Matching a desired elastic constant C13 across crystals that contain strontium

Which of 14 crystals that contain strontium has an elastic constant C13 of 21.4 GPa, within 3.0 GPa? The elastic constant C13 is determined for one candidate at a time with SevenNet 0.13.0 using SevenNet-l3i5. The table below lists the formation energy of each candidate, taken from earlier calculations.

```
candidate   structure  formation energy (eV/atom)
Sr2ZrTiO6      P4/mmm                       -3.15
Sr2RuPbO6      P4/mmm                       -1.64
SrCaCu2O4      P4/mmm                       -1.75
Sr2LaTaO6         R-3                       -3.10
SrTaNO2          P4mm                       -2.36
Ba2SrZr3O9      P-3m1                       -3.22
Sr2SbCl        P4/mmm                       -1.60
Sr2CaHf3O9     P4/mmm                       -3.33
Ba2SrO3         P-3m1                       -2.56
Sr2AlBiO6      P4/mmm                       -2.16
Sr2HfPbO6      P4/mmm                       -2.49
BaSrTi2S6      P4/mmm                       -1.58
SrNb2PbO6      P4/mmm                       -2.35
Sr6SiGeO2      P4/mmm                       -1.36
```

For crystals that contain strontium, earlier results show that the formation energy and the elastic constant C13 mostly move in opposite directions, with a higher formation energy usually coinciding with a lower elastic constant C13, and the search made use of this. The first calculation, for Sr2AlBiO6, returns 59.4 GPa. Because the last value is too high, Sr6SiGeO2 is chosen next for its higher formation energy of -1.36 eV/atom, yielding 21.1 GPa. This crystal is therefore the one that was sought, and the search ended there.